We look for a density of 7.76 g/cm³, within 0.10 g/cm³, among 13 crystals of space group P-3m1. Each candidate gets its own r2SCAN+rVV10 calculation in the unnamed code.

The table lists the mean atomic mass of each candidate, which is already known:

| candidate | mean atomic mass (u) |
|---|---|
| Zr2Hf3Se10 | 101 |
| Zr3SnS8 | 54 |
| VSnSe4 | 81 |
| Al3Co2 | 40 |
| Pb2Bi2Te5 | 163 |
| GaBP2 | 36 |
| InBP2 | 47 |
| ScBP2 | 29 |
| Sc2Ge2O5 | 35 |
| Ga2CCl2 | 44 |
| AlBP2 | 25 |
| AlBAs2 | 47 |
| K2PtC2 | 59 |

Earlier work on crystals of space group P-3m1 links mean atomic mass to density. A higher mean atomic mass mostly comes with a higher density. The choice of candidates follows this. For the first candidate, Ga2CCl2, the density is 4.66 g/cm³. Since the result is too low, the next choice is Pb2Bi2Te5, with a higher mean atomic mass of 163 u. The calculation gives 7.70 g/cm³. This crystal meets the target. No further candidates are needed.